Search among crystals of three elements for a target elastic constant C12

To find which of 10 crystals of three elements reaches an elastic constant C12 of 101 GPa within 4 GPa, we ran BLYP calculations in SIESTA 5.4.2, one candidate at a time. Values of mean nearest-neighbour distance for all candidates were available from earlier calculations:

\begin{tabular}{lr}
\hline
candidate & mean nearest-neighbour distance (Å) \\
\hline
Cs2IF (P4/mbm) & 3.177 \\
MgZrN2 (P3m1) & 2.125 \\
Al4AsP3 (R3m) & 2.433 \\
MgTiN2 (P3m1) & 2.057 \\
Sc2PBr3 (P4/mmm) & 2.702 \\
PbTiO3 (cubic perovskite) & 2.172 \\
KTaO3 (cubic perovskite) & 2.196 \\
Mg3ZnN (Pm-3m) & 2.340 \\
CaZrSb2 (R-3m) & 3.060 \\
TiSiO4 (F-43m) & 1.679 \\
\hline
\end{tabular}

For crystals of three elements, earlier results indicated that the elastic constant C12 is mostly lower where the mean nearest-neighbour distance is larger. The choice was guided by this.

The search began with Sc2PBr3. Its elastic constant C12 was 27 GPa.

The value was below the target. We moved to a smaller mean nearest-neighbour distance and took Mg3ZnN (2.340 Å), which gave 47 GPa.

Too low. The next candidate, MgTiN2, had a smaller mean nearest-neighbour distance of 2.057 Å and came out at 301 GPa.

A linear estimate gave about 2.280 Å for the mean nearest-neighbour distance. The closest candidate left was KTaO3, with 2.196 Å, and it came out at 69 GPa.

A straight line through the last two results put the target at a mean nearest-neighbour distance of about 2.177 Å. The nearest remaining candidate was PbTiO3 (2.172 Å), which gave 119 GPa.

The search was closed after five runs without finding a suitable crystal. To reach 101 GPa, the mean nearest-neighbour distance would have had to lie between 2.172 Å and 2.196 Å, going by the rule and the results obtained. The untried candidates all fell outside this range. The closest value recorded was 119 GPa, for PbTiO3.